Calculations with PBEsol in the unnamed plane-wave code, made one candidate at a time, are used to find which of 9 films with (10-10) faces that contain phosphorus reaches a minimum direct gap of 0.53 eV, within 0.04 eV. Here are the candidates alongside their mean nearest-neighbour distance, as found in earlier calculations.

```
candidate              crystal structure                    film  mean nearest-neighbour distance (Å)
In6SbAs3P2(10-10)                   P31m                  19.3 Å                               2.5864
Al3In3SbAs3P2(10-10)                P31m                  18.6 Å                               2.4654
BaNaP(10-10)                       P-62m                  13.6 Å                               3.0112
Al2Ga2In2As3P3(10-10)                  –   7 Å, P at the surface                               2.3950
Ga2InP3(10-10)                    P6_3mc                   6.8 Å                               2.3538
Al4As3P(10-10)                         –  14 Å, P at the surface                               2.3960
In6SbAs2P3(10-10)                   P31m                  19.2 Å                               2.5741
AlP(10-10)                      wurtzite                  16.7 Å                               2.3395
In6PN5(10-10)                       P31m                   5.5 Å                               2.1190
```

The choice is guided by what earlier results show for films with (10-10) faces that contain phosphorus: those with a larger mean nearest-neighbour distance mostly have a smaller minimum direct gap.

First up is Al3In3SbAs3P2(10-10): its minimum direct gap comes out at 0.98 eV.

That is too high, so the next candidate should have a larger mean nearest-neighbour distance: In6SbAs3P2(10-10), with 2.5864 Å. It gives 0.54 eV.

With that result, the search has found its crystal, after two runs.